Search among 12 crystals of space group F-43m for a mean nearest-neighbour distance of 2.1730 Å, within 0.0200 Å. Each candidate is calculated separately with MACE-MPA-0, using MACE. The following table lists the mean atomic mass of the candidates, which is known beforehand.

```
candidate   mean atomic mass (u)
KSrNbSbO6                  43.74
Fe2PtSi                    83.71
MnAlAgPt                   96.22
NbAlCuPt                   94.63
MgIn4HgS8                  67.19
SrCaNbFeO6                 37.24
CaCu5                      59.63
TiGaFeCo                   58.09
ZrZnNi4                    65.23
CrCoCuPb                   95.42
InMo4S8                    58.08
BaSrZrHfO6                 59.07
```

For crystals of space group F-43m, earlier results indicate that the mean nearest-neighbour distance is mostly larger where the mean atomic mass is higher. The choice of candidates follows this trend.

For InMo4S8, the first candidate, the calculated mean nearest-neighbour distance is 2.3906 Å. Since the value exceeds the target, we move to a lower mean atomic mass and take SrCaNbFeO6, whose mean atomic mass is 37.24 u. The result is 2.1670 Å. The result is within the tolerance, so this is the crystal that was looked for.